Calculations with PET-OMat-S in UPET were used to find the biaxial strain in the (001) plane that brings the mean nearest-neighbour distance of Co3PdPt2O6 (C2/m) to 1.9482 Å within 0.0020 Å. The computed settings are restricted to -2.4, -1.2, 0, +1.2 and +2.4 %.

The search starts at 0 %, with a result of 1.9359 Å.

Because stretching a crystal usually moves its atoms apart and the present value is too low, setting +2.4 % was taken next. It gave 1.9517 Å.

The runs at 0 % and +2.4 % lie on either side of the target. The intermediate setting +1.2 % gives 1.9438 Å.

The target of 1.9482 Å lies between the results for the neighbouring settings +1.2 % and +2.4 %, but neither is within the tolerance. The closest is +2.4 %, with 1.9517 Å. Linear interpolation between the two results reaches the target at about +1.9 %.